Locating a chosen volume per atom among crystals that contain cadmium

Among 11 crystals that contain cadmium, we look for one whose volume per atom comes to 27.58 Å³, allowing 0.70 Å³. The volume per atom is obtained with PBE in VASP 6.6.1, candidate by candidate. As a guide, the known mean atomic mass of each candidate is collected in the table that follows.

```
candidate   structure  mean atomic mass (u)
Cd2SbCl          R-3m                 95.51
Mg3Zn2CdS6       P3m1                 42.37
Cd8TeSe6S       F-43m                 95.80
MgZn3Cd2O6         Cm                 45.10
Zn3Cd4Se7        Imm2                 85.61
CdSn2O3            Cm                 66.30
MgZn2CdO4         R3m                 41.43
CdHg3Te3S        Pmm2                141.13
Cd4TeSe3         Pmm2                101.77
ZnCdGeO4         Pmma                 44.92
Mg3Zn4CdS8         Pm                 43.96
```

For crystals that contain cadmium, earlier results link a higher mean atomic mass to a larger volume per atom in most cases. The choice of the next candidate follows this rule. For MgZn3Cd2O6, the first candidate, the calculation gives 13.76 Å³. With the last value too low, Cd4TeSe3 is taken next, as its mean atomic mass (101.77 u) is higher. The calculation yields 31.33 Å³. According to a straight line through the two most recent results, the target corresponds to a mean atomic mass of about 89.67 u. Of the crystals not yet calculated, Zn3Cd4Se7, with 85.61 u, lies nearest, and it gives 27.01 Å³. This crystal is the one sought, and the search ends after three runs.